The aim is to find, among 14 crystals of space group R-3m that contain nitrogen, one with an effective hole mass of 0.480 mₑ (tolerance 0.010 mₑ). Candidates are calculated one by one using PBE in Quantum ESPRESSO.

For each candidate, the band gap is already known from earlier calculations and is given here.

\begin{tabular}{lr}
\hline
candidate & band gap (eV) \\
\hline
YSc3Al4N8 & 0.75 \\
ZnSiN2 & 2.16 \\
CaCN2 & 3.61 \\
Sc3GaN4 & 0.56 \\
Sc3Al4InN8 & 1.44 \\
YSc2In2N5 & 1.34 \\
Sc2In3N5 & 1.29 \\
SiGe5N8 & 2.13 \\
YGaN2 & 1.60 \\
Ti3Si3N8 & 1.07 \\
Sc5Ga2N7 & 0.64 \\
Sc4InN5 & 0.50 \\
Sc2Ga2InN5 & 0.99 \\
Y2Sc2Al3N7 & 0.38 \\
\hline
\end{tabular}

Earlier work on crystals of space group R-3m that contain nitrogen suggests that their band gaps and effective hole masses mostly rise together, a larger band gap going with a larger effective hole mass. That guided the selection here.

Starting with YGaN2, the calculated effective hole mass is 0.673 mₑ. To bring the value down, a candidate with a smaller band gap is needed. Sc4InN5, whose band gap is 0.50 eV, gives 0.398 mₑ. Taking the last two results as points on a straight line places the target at a band gap near 0.83 eV. With 0.75 eV, YSc3Al4N8 is the nearest remaining candidate. It gives 0.474 mₑ. That matches 0.480 mₑ closely enough, so the search stops after three runs.